### Matching a desired maximum zone-centre phonon frequency without LO shift within a set of crystals that contain rhenium

To find a crystal among 13 crystals that contain rhenium whose maximum zone-centre phonon frequency without LO shift is 255.6 cm⁻¹, within 30.0 cm⁻¹, we run PET-OMat-S calculations in UPET for one candidate at a time.

The following table gives the mean nearest-neighbour distance of the candidates, as found in earlier calculations.

```
candidate	mean nearest-neighbour distance (Å)
RbRe2O6 (Fd-3m)	2.079
Ta2ReMoP4 (P3m1)	2.481
MnAl2ReSi2 (P-4m2)	2.483
Re6GePbC2 (P4/mmm)	2.238
RuRe (P3m1)	2.690
TiReSnTe6 (Cm)	2.773
NiPt2Re (P4/mmm)	2.722
FeReB8 (C2/m)	1.799
Mn2ReSn (Heusler)	2.632
TaAl10Re (P312)	2.749
Mn2ReSi (Heusler)	2.492
TaRe2 (CdI2 type)	2.725
Re6SiGeC2 (P4/mmm)	2.201
```

The choice is guided by a trend seen in earlier results for crystals that contain rhenium: a larger mean nearest-neighbour distance mostly comes with a lower maximum zone-centre phonon frequency without LO shift.

Starting with FeReB8, we obtain 909.4 cm⁻¹. The result is too high. Following the rule of thumb, we pick Mn2ReSn, which has a larger mean nearest-neighbour distance of 2.632 Å, and obtain 239.7 cm⁻¹. This is the crystal we wanted, and the search ended after two runs.